### Searching crystals of space group P-3m1 for a wanted minimum direct gap

Here we have 16 crystals of space group P-3m1, and we look for one with a minimum direct gap of 3.56 eV, within 0.10 eV. The minimum direct gap is calculated for one candidate at a time with PBE in SIESTA.

Here is the formation energy for each candidate, as found in earlier calculations:

| candidate | formation energy (eV/atom) |
|---|---|
| La2O3 | -3.49 |
| InTl2CuCl6 | -1.14 |
| SrTiAl2O6 | -2.91 |
| Ba2SrHf3O9 | -3.53 |
| ZrAl2PbO6 | -2.59 |
| K3LiCr2O8 | -2.21 |
| CaZn2N2 | -0.65 |
| NaLiNb2O4 | -2.37 |
| CdSn2S3 | -0.58 |
| Zr2HfO6 | -3.46 |
| Ba2Li2Mg2O5 | -2.23 |
| LiInTl2Cl6 | -1.47 |
| CaZn2As2 | -0.67 |
| CaMg2Bi2 | -0.55 |
| KTlCl2 | -1.72 |
| Ba2GeTe3 | -1.24 |

Earlier results for crystals of space group P-3m1 show that those with a higher formation energy mostly have a smaller minimum direct gap. We use this to guide our choice.

First we calculate NaLiNb2O4 and get a minimum direct gap of 1.60 eV. We are below the target, which points to a lower formation energy. The next candidate is Ba2SrHf3O9, with a formation energy of -3.53 eV/atom, and it gives 3.77 eV. A straight line through the last two results puts the target at a formation energy of about -3.42 eV/atom. Of the crystals left, Zr2HfO6 comes nearest, with -3.46 eV/atom, and it gives 3.64 eV. This crystal matches the target of 3.56 eV, so we are done after three runs.